Out of 12 crystals that contain platinum, the aim was to find one with a density of 12.4 g/cm³, allowing 0.3 g/cm³. Candidates were calculated one after another with PBEsol in VASP 6.6.1.

We already had the mean atomic mass for all candidates, as shown in the table.

```
candidate         structure  mean atomic mass (u)
MnFe3NiPt                Pm                 79.37
PdPt3            Cu3Au type                172.91
PtRu7                 Im-3m                112.82
FeNiPdPt               P2/m                104.01
Mg2ZnPt              P4/mmm                 77.27
BaZrPt4               F-43m                168.15
Pt4SiGe                C2/m                146.84
Al2Cu3Pt3              R-3m                103.73
PtSnSe4                P2/m                104.95
Cu4Pt                  Immm                 89.85
NiPt7Si5Ge3              Pm                111.41
La2Al3Ga3Pd2Pt2       P-3m1                 97.58
```

Among crystals that contain platinum, earlier results showed that the density was mostly higher where the mean atomic mass was higher. The search followed this trend.

For the first candidate, PtSnSe4, the calculation gave 7.3 g/cm³.

The value lay below the target, so the search moved to a higher mean atomic mass. For Pt4SiGe, with 146.84 u, the calculation gave 15.4 g/cm³.

Being too high, the result led to the choice of PtRu7, a crystal with a lower mean atomic mass of 112.82 u, which yielded 13.4 g/cm³.

The last value exceeded the target, so NiPt7Si5Ge3, with its lower mean atomic mass of 111.41 u, was calculated next, giving 12.3 g/cm³.

With the value inside the tolerance around the target of 12.4 g/cm³, this crystal was the answer, found after four runs.